We search 8 sheets that contain sulfur for a density of states near the Fermi level of 0.41 states/eV per atom within 0.01 states/eV per atom. The density of states near the Fermi level of each candidate is calculated separately with r2SCAN+rVV10 in the unnamed code. Earlier calculations provide the mean nearest-neighbour distance for every candidate. The following table collects these values.

\begin{tabular}{lrr}
\hline
candidate & form & mean nearest-neighbour distance (Å) \\
\hline
TiVPbS6 & single layer & 2.3609 \\
TiPdMoS6 & 2 layers & 2.3791 \\
ScNb2InSe4S4 & 2 layers & 2.4979 \\
TaWS4 & 3 layers & 2.4215 \\
ReWTeS3 & 2 layers & 2.4341 \\
FeS & single layer & 2.1473 \\
TiVSnS6 & single layer & 2.3961 \\
TaSn2SeS5 & single layer & 2.4878 \\
\hline
\end{tabular}

The choice of candidates is guided by earlier results for sheets that contain sulfur. In these, the density of states near the Fermi level is mostly lower when the mean nearest-neighbour distance is larger. The first candidate is TiVSnS6, with a density of states near the Fermi level of 0.47 states/eV per atom. Since the value is too high, ReWTeS3 is taken next for its larger mean nearest-neighbour distance of 2.4341 Å. The result is 0.42 states/eV per atom. The result agrees with the target of 0.41 states/eV per atom within the tolerance. This crystal is the one looked for.